Using r2SCAN in the unnamed code, the longitudinal speed of sound is calculated for one candidate after another, in order to find which of 13 crystals that contain fluorine reaches 3.314 km/s within 0.100 km/s. The values of mean nearest-neighbour distance from earlier calculations are collected in the following table.

```
candidate           structure  mean nearest-neighbour distance (Å)
ThCs2F6                 P-62m                                 2.49
RbCdF3       cubic perovskite                                 2.39
CsRb3F4                 Pm-3m                                 2.87
MnCoF6                    R-3                                 1.84
KMnF3        cubic perovskite                                 2.26
Cs2LiGaH4F2              C2/m                                 2.05
Cs3RbF4                 Pm-3m                                 2.97
ThRb2F6                 P-62m                                 2.44
Cs2NaMoF6               Fm-3m                                 2.31
ThNa2F6                 P-62m                                 2.27
RbMnF3       cubic perovskite                                 2.29
MgMnF6                  Fm-3m                                 1.82
ThK2F6                  P-62m                                 2.41
```

The choice is guided by earlier results for crystals that contain fluorine: where the mean nearest-neighbour distance is larger, the longitudinal speed of sound mostly takes a smaller value. The search begins with ThNa2F6. Its longitudinal speed of sound is calculated to be 4.100 km/s. As the value exceeds the target, the next candidate should have a larger mean nearest-neighbour distance. This is ThCs2F6, at 2.49 Å, which gives 3.451 km/s. The value is too high. Taking CsRb3F4 next, whose mean nearest-neighbour distance is 2.87 Å and thus larger, gives 3.350 km/s. As this agrees with the target value of 3.314 km/s within the tolerance, this crystal is the one sought.